## The net spin moment per atom of crystals of space group R3m and a search for a chosen value

This search asks which of 10 crystals of space group R3m reaches a net spin moment per atom of 0.48 μB, within 0.08 μB. We use PBE in SIESTA and calculate one candidate at a time.

Earlier calculations already give the volume per atom of each candidate, as listed in the following table.

```
candidate   volume per atom (Å³)
MnZnSe2                    25.08
Li2Ta3MnO8                 11.72
Mn2PBr                     25.13
MnInO3                     12.17
Mn4Te2SeS                  27.74
Zn4CuO5                    12.30
MnHgSe2                    28.22
FeAuSe2                    24.34
MnCdSe2                    27.93
MnCdS2                     24.16
```

Earlier results for crystals of space group R3m show that those with a larger volume per atom mostly have a larger net spin moment per atom. We used this to guide our choice of candidates. First we calculate MnCdSe2, which gives 1.25 μB. Since we are above the target, we look for a smaller volume per atom. For MnCdS2 it is 24.16 Å³, and the result is 1.25 μB. The result is above the target. Following the rule of thumb, we turn to a smaller volume per atom and try Zn4CuO5 (12.30 Å³), which gives 0.00 μB. In all, three runs were made. Read together with the rule behind the search, their results put the volume per atom of the wanted crystal between 12.30 Å³ and 24.16 Å³. No remaining candidate has a volume per atom in that range, so the search ends without a result. The closest was Zn4CuO5, at 0.00 μB.